We ask at which pressure the lattice parameter b of Y2HfGeO7 (Cm) reaches 3.63 Å, within 0.01 Å. We answer this with PBE calculations in the unnamed code. Calculations are available only at 0, 2.5, 5, 7.5 and 10 GPa.

The initial setting is 0 GPa. It yields 3.65 Å.

The current result is too high. It is known that pressure usually shortens the lattice parameters. This points to 2.5 GPa, which yields 3.63 Å. It matches 3.63 Å within the tolerance. The search ends after two runs.